### Screening crystals that contain barium for a target effective electron mass

Among 10 crystals that contain barium, we look for one with an effective electron mass of 0.276 mₑ within 0.030 mₑ, calculating candidates one at a time with PBE in GPAW. The calculations use structures previously relaxed with PBEsol. The band gap of each candidate, known from earlier calculations, is listed below.

| candidate | structure | band gap (eV) |
|---|---|---|
| BaSrZrPbO6 | F-43m | 2.600 |
| Ba3ZrPb2O9 | P-3m1 | 1.097 |
| BaAl2B2O7 | R32 | 4.805 |
| BaHf2PbO6 | Pmm2 | 3.574 |
| BaTe | rock salt | 1.485 |
| BaZr2PbO6 | Amm2 | 3.488 |
| BaTiAl2O6 | R32 | 1.586 |
| BaPbS2 | R-3m | 1.810 |
| BaSb2O6 | P-31m | 3.108 |
| BaSrZr2O6 | P4/mmm | 3.292 |

Previous results for crystals that contain barium link a larger band gap mostly to a larger effective electron mass, and the choice is based on this.

The first candidate, BaZr2PbO6, gives 0.636 mₑ. The value exceeds the target, so BaPbS2, with a smaller band gap of 1.810 eV, comes next and gives 0.276 mₑ. This is the crystal sought, and the search ends.